Runs at different values of the biaxial strain in the (001) plane were performed with LDA in GPAW in order to bring the volume per atom of TiAl2 (Cmmm) to 15.30 Å³, within 0.03 Å³. Runs are possible at -1.5, -0.75, 0, +0.75 and +1.5 % only, and no other settings were considered.

The search is started at -0.75 %, which yields 15.00 Å³. Because stretching a crystal usually gives it more volume, and the current value is too low, the search was moved to 0 %. There, 15.15 Å³ was obtained. A linear estimate from the last two runs places the target at about +0.75 %. The calculation is therefore performed at +0.75 %, the closest available setting, and yields 15.29 Å³. The target value, 15.30 Å³, is thus reached within the tolerance, and the search was stopped.